The task is to find which of 10 crystals of four elements has an effective electron mass of 0.71 mₑ, to within 0.02 mₑ. The effective electron mass is calculated for one candidate at a time with LDA in CP2K.

Earlier calculations give the following values of minimum direct gap for the candidates.

\begin{tabular}{lrr}
\hline
candidate & structure & minimum direct gap (eV) \\
\hline
CaMgHN & I4\_1md & 1.534 \\
YAl2InN4 & P3m1 & 1.440 \\
YSc2In2N5 & Imm2 & 0.871 \\
CaLa2TiO6 & P2\_1/c & 3.390 \\
SnH4N2F2 & C2/m & 3.479 \\
GaB3P2N2 & P-6m2 & 0.572 \\
CsKMgSe2 & P-4m2 & 1.718 \\
YInAg2S4 & I-4 & 1.296 \\
ZnCd5SeS5 & P2 & 0.873 \\
Al3GaSb2As2 & Cmm2 & 0.561 \\
\hline
\end{tabular}

In crystals of four elements, earlier calculations show the effective electron mass tending to be larger when the minimum direct gap is larger. Candidates are chosen with this in mind. First candidate: GaB3P2N2, giving an effective electron mass of 0.35 mₑ. Next comes CaMgHN, chosen for its larger minimum direct gap of 1.534 eV because the last result was too low, and it yields 0.70 mₑ. That matches the target of 0.71 mₑ, so this is the crystal being looked for.